Which share of Sb replaced by As sets the transverse speed of sound of BSb (zinc blende) to a given value

Question: at what share of Sb replaced by As does the transverse speed of sound of BSb (zinc blende) reach 4.0 km/s, within 0.1 km/s? I answered this with AM05 calculations in VASP. There are no runs outside 0, 25, 50, 75 and 100 %, so intermediate settings cannot be checked.

A first run at 75 % yields 4.5 km/s.
Too high. With a single point the direction is unknown, so a second run at 100 %: 5.0 km/s.
A straight line through the last two runs hits the target at about 50 %. The nearest available setting is 50 %, which gives 4.2 km/s.
Not far enough yet, so further along at 0 %. Result: 3.8 km/s.
From a linear estimate the target lies at about 25 %, so next is 25 %, the closest available. It gives 4.0 km/s.
This meets the target within the tolerance. Total: five runs.